Searching crystals of space group R3 for a target mean nearest-neighbour distance

Among 13 crystals of space group R3, one with a mean nearest-neighbour distance of 2.561 Å is sought. The tolerance is 0.030 Å. Candidates are calculated one after the other with PET-OMAD-S in UPET. The mean atomic mass of every candidate is already known. It is listed below.

```
candidate   mean atomic mass (u)
Sc2AlGaSe6                  66.0
SrSiSb                      79.2
HfSi5C6                     32.6
Hf3Si3N8                    52.3
SrSiP                       48.9
SrSiAs                      63.5
Nb3AlPtMo3                  98.6
Si3Sn                       50.7
GaIn3O6                     51.0
MgHf2CdO6                   59.0
Li2NbSbO6                   32.5
AlGa2InO6                   37.7
LiNb2AgO6                   39.7
```

The candidates are crystals of space group R3. For such crystals of space group R3, earlier results link a higher mean atomic mass with a larger mean nearest-neighbour distance in most cases. The choice relies on this link.

A first calculation for SrSiSb gives 2.767 Å. That is too high. The next candidate has a lower mean atomic mass. It is Sc2AlGaSe6, with a mean atomic mass of 66.0 u. It gives 2.576 Å. It matches the target of 2.561 Å. The search stops after two runs.